The aim is to determine the biaxial strain in the (110) plane for which TiTaRu2 (P4/mmm) attains a strain normal to the plane of -1.66 %, within a tolerance of 0.20 %. The calculations are carried out in VASP with PBEsol. Calculations are available only at the following settings: -2, -1, +1 and +2 %.

The initial setting is -2 %, and the corresponding result is 2.27 %. So far the result is too high. It is known that a crystal that is stretched in a plane usually gets thinner across it. The search therefore moves to -1 %, which yields 1.10 %. Linear estimation from the two latest results suggests a setting of about +1.4 %. The nearest one available, +1 %, returns -1.04 %. A linear estimate based on the last two results places the target near +1.6 %. The closest setting that can be used is +2 %, and it yields -2.05 %. Although the target of -1.66 % lies between the results for +1 % and +2 %, two adjacent settings, neither result is within the tolerance, and no further setting remains. Of the two, +2 % is closer, with -2.05 %. A linear estimate places the target at about +1.6 %.